For LaAlO3 (R-3c) I looked for the biaxial strain in the (0001) plane that gives a mean nearest-neighbour distance of 2.008 Å, accepting a deviation of up to 0.002 Å. The calculations were done with r2SCAN in the unnamed plane-wave code. I can run the calculation at -4.5, -3, -1.5 and 0 % and at no other setting.

A first calculation at 0 % yields 2.027 Å.

The value so far is too high. Since stretching a crystal usually moves its atoms apart, I moved to -1.5 %, which gave 2.014 Å.

Since the change went the right way but fell short, the next setting is -3 %, further along. Result: 2.009 Å.

This value is acceptable, and I stopped the search.